The task is to find, among 11 crystals of space group P-4m2, a crystal with a density of states near the Fermi level of 0.130 states/eV per atom, give or take 0.030 states/eV per atom. We compute the candidates one by one with PBEsol in Quantum ESPRESSO 7.5. For each candidate, the volume per atom is known from earlier calculations:

| candidate | volume per atom (Å³) |
|---|---|
| MnCoNi3Pt3 | 12.581 |
| ZrSiSe4 | 22.214 |
| LiAuPbN2 | 14.780 |
| MnCoCu3Pd3 | 12.829 |
| GaInBi2 | 34.825 |
| Y2Mn2S3O3 | 15.630 |
| Ni3Cu3Sb2 | 13.184 |
| Al2TeC | 18.624 |
| Sc2ZnCuSi4 | 15.162 |
| NiPd2PtSi2 | 14.431 |
| GeSn2C | 21.614 |

Among crystals of space group P-4m2, volume per atom and density of states near the Fermi level mostly move in opposite directions: a larger volume per atom tends to mean a lower density of states near the Fermi level. This guides our choice. First candidate: LiAuPbN2, with 0.289 states/eV per atom. Above target. Al2TeC has a larger volume per atom, 18.624 Å³, and gives 0.197 states/eV per atom. A line through the last two points suggests a volume per atom of roughly 21.423 Å³. Among those left, GeSn2C is closest at 21.614 Å³ and gives 0.179 states/eV per atom. This is too high, so we pick a crystal with a larger volume per atom: ZrSiSe4, at 22.214 Å³. It gives 0.180 states/eV per atom. Against the rule of thumb, ZrSiSe4 moves away from the target. The volume per atom is not all that matters. Since the result is too high, the next candidate has a larger volume per atom: GaInBi2, at 34.825 Å³, giving 0.121 states/eV per atom. That matches 0.130 states/eV per atom. The search ends after five runs.